# A search among crystals of space group Pmmm for a given effective electron mass

Which of 12 crystals of space group Pmmm has an effective electron mass of 0.297 mₑ, within 0.010 mₑ? The effective electron mass is calculated for one candidate at a time with PBE in CP2K. The candidates and their band gaps from earlier calculations are listed in the table.

```
candidate	band gap (eV)
HfSi2SnO8	1.665
LiInS2	0.352
SrMgHfTiO6	2.008
CsPbIBr2	2.401
BaZrHfPbO6	3.367
ZrHfSn2O8	1.609
CsPbIF2	2.900
SiGeSn2O8	1.076
TiGeO4	1.194
Cs2Ge2I3Br3	0.564
BaCaZrHfO6	3.402
Cs2Pb2I3Br3	1.367
```

Earlier results for crystals of space group Pmmm show that a larger band gap mostly goes with a larger effective electron mass. This guides the choice among the candidates.

Cs2Pb2I3Br3 goes first and gives 0.176 mₑ. The value is too low. So the next pick is SrMgHfTiO6, whose band gap is larger, at 2.008 eV. It gives 0.429 mₑ. The linear estimate from the last two results is a band gap of about 1.674 eV. Among the remaining candidates, HfSi2SnO8 is nearest, with 1.665 eV. The result is 0.303 mₑ. This crystal matches the target. The search ends after three runs.